An elastic constant C12 of 35 GPa, to within 2 GPa, is wanted from among 9 crystals of space group P-4m2. The elastic constant C12 is worked out in UPET with PET-OMAD-S, one crystal at a time. Each candidate has a known mean nearest-neighbour distance from earlier calculations. They are as follows.

```
candidate   mean nearest-neighbour distance (Å)
AlBN2                                      1.69
GaBN2                                      1.70
InBN2                                      1.78
Al3InAs2N2                                 2.16
InB3P4                                     2.05
ZnCd3S4                                    2.45
Si7Ge                                      2.36
Zn4Se3S                                    2.40
Al2SbP                                     2.47
```

Among crystals of space group P-4m2, a larger mean nearest-neighbour distance has mostly gone with a lower elastic constant C12 in earlier results. The search uses this as a guide, within crystals of space group P-4m2.

GaBN2 is calculated first and gives 69 GPa. Too high. The next candidate should have a larger mean nearest-neighbour distance, so Al3InAs2N2 (2.16 Å) is tried. It gives 89 GPa. Against the rule of thumb, Al3InAs2N2 ends up further from the target. Clearly mean nearest-neighbour distance is not the only factor. The search goes on. Since the value is too high, Al2SbP is chosen for its larger mean nearest-neighbour distance of 2.47 Å. Its result is 30 GPa. Linear estimate from the last two results: a mean nearest-neighbour distance of about 2.44 Å. The closest remaining candidate is ZnCd3S4, at 2.45 Å. It gives 37 GPa. This crystal is the one sought. The search is complete after four runs.